A search was made for the biaxial strain in the (0001) plane at which the volume per atom of ZrPCl (P3m1) equals 22.931 Å³ to within 0.090 Å³, using PBE+D3(BJ) as implemented in VASP 6.6.1. Calculations are available only at -2.4, -1.2, 0, +1.2 and +2.4 %, so the search is confined to these settings.

The value obtained at −1.2 %, the starting point, is 22.487 Å³. It is known that stretching a crystal usually gives it more volume. As the result so far was too low, the search continued with 0 %, yielding 22.920 Å³. That result falls within the tolerance, which brought the search to an end.